### Tuning the in-plane stress of ZrPdSn (half-Heusler) by biaxial strain in the (111) plane

Calculations with MACE-MPA-0 in MACE are used to find the biaxial strain in the (111) plane that brings the in-plane stress of ZrPdSn (half-Heusler) to -3.30 GPa, within 0.30 GPa. Calculations can be done at -1.5, -0.75, +0.75 and +1.5 % and at no other setting.

At -0.75 %, the first run gives -1.52 GPa. It is known that more stretching needs more tensile stress. With the current value too high, the search continues at -1.5 %, which yields -3.09 GPa. The result lies close enough to -3.30 GPa, so the search stops after two runs.